# Screening crystals of space group Pmc2_1 that contain oxygen by density

Which of 9 crystals of space group Pmc2_1 that contain oxygen has a density of 5.88 g/cm³, within 0.09 g/cm³? We calculate the density for one candidate at a time, with PET-OMat-S in UPET. The table gives the known mean atomic mass of each candidate.

```
candidate,mean atomic mass (u)
MgCuO2,29.96
BaTi2PbO6,53.63
TaSbO5,54.67
MgSnO2,43.75
MgZnO2,30.42
TiWO5,44.53
HfWO5,63.19
HfVO4,48.90
MgCoO2,28.81
```

Among crystals of space group Pmc2_1 that contain oxygen, a higher mean atomic mass mostly goes with a higher density, as earlier results show. This guides our next pick. The search begins with TiWO5, at a density of 4.40 g/cm³. This is too low. So we pick a crystal with a higher mean atomic mass: HfWO5, with 63.19 u. It gives 5.90 g/cm³. This crystal meets the target. No further calculation is needed.